In this example we ask which of 15 crystals with the rock-salt structure has a Fermi velocity of 11.177 ×10⁵ m/s, within 0.400 ×10⁵ m/s. The Fermi velocity is calculated for one candidate at a time, using PBEsol in Quantum ESPRESSO. For each candidate, the volume per atom is known from earlier calculations and is shown below.

| candidate | volume per atom (Å³) |
|---|---|
| GaSb | 23.1 |
| GaAs | 18.7 |
| TiB | 11.3 |
| GaP | 16.4 |
| YTe | 28.0 |
| CoS | 12.1 |
| TiSi | 16.0 |
| InSe | 24.4 |
| ScC | 12.4 |
| VSe | 17.5 |
| AuF | 15.0 |
| NiH | 6.2 |
| SnAs | 23.3 |
| InBi | 29.9 |
| InAs | 22.6 |

Among crystals with the rock-salt structure, a larger volume per atom has mostly gone together with a higher Fermi velocity in earlier results. This helps us decide which candidate to try next. The first candidate is NiH, with a calculated Fermi velocity of 4.326 ×10⁵ m/s. The result falls short of the target. Following the rule of thumb, we move to a larger volume per atom and calculate VSe, whose volume per atom is 17.5 Å³. The result is 2.062 ×10⁵ m/s. The value for VSe lies further from the target than before, so the volume per atom cannot be the only consideration. We nevertheless continue with the search. We are below the target, so we look for a larger volume per atom. The choice falls on InBi, with 29.9 Å³, which gives 11.127 ×10⁵ m/s. This crystal meets the target within the tolerance, which concludes the search.